### Target band gap for WSe2 (P6_3/mmc): a search over number of layers

The aim of this search is to find the number of layers at which the band gap of WSe2 (P6_3/mmc) reaches 1.259 eV, within 0.030 eV. Each setting is checked by a calculation with PBE in Quantum ESPRESSO 7.5. The structures used here were relaxed beforehand with PBE+D3(BJ), a separate method from the one used for the properties. Runs are possible only at the following settings: 1, 2, 3 and 4 layers.

Starting at 4 layers, the workflow obtains 1.004 eV. With the starting setting at the edge of what is available and its result below the target, the search can only proceed in one direction. It moves to 3 layers, where the calculation returns 1.070 eV.

The last step moved the value in the right direction but not far enough, so the next run goes further, to 2 layers, and gives 1.257 eV. With this, the target of 1.259 eV is met within the tolerance, and no further runs are needed.

All of these runs are collected in the following table, in the sequence in which they were carried out.

```
layers  band gap (eV)
4               1.004
3               1.070
2               1.257
```